This search looks for the biaxial strain in the (0001) plane that gives WN (WC type) an in-plane stress of 9.5 GPa, to within 1.0 GPa. Each run is a PBEsol calculation in VASP. The possible settings are -1.6, -0.8, +0.8 and +1.6 %. Values between them were not calculated.

A first calculation at -0.8 % yields -6.2 GPa.

So far the value was too low. The search moved to +0.8 % because more stretching needs more tensile stress. This run gave 5.0 GPa.

The last two runs define a straight line. It meets the target at about +1.44 %. The next run is at +1.6 %, the nearest setting. The result is 10.0 GPa.

This is within the tolerance, and the search ended.